What we want is the share of Ni replaced by Co at which AlNi (CsCl type) has a volume per atom of 11.541 Å³, give or take 0.020 Å³. To find it, we run PBEsol calculations in GPAW 26.7.0. Here the choice is fixed in advance: a run is possible at 0, 25, 50, 75 and 100 % and at no other setting.

We start at 50 % and get 11.587 Å³.

Too high, then. With a single point there's no telling which direction helps, so we try 75 % and get 11.472 Å³.

Neither 50 % nor 75 % gets within the tolerance, even though 11.541 Å³ lies between their results and they are neighbouring settings. So no setting fits. 50 % is the nearer one at 11.587 Å³, and a straight-line estimate gives about 60 %.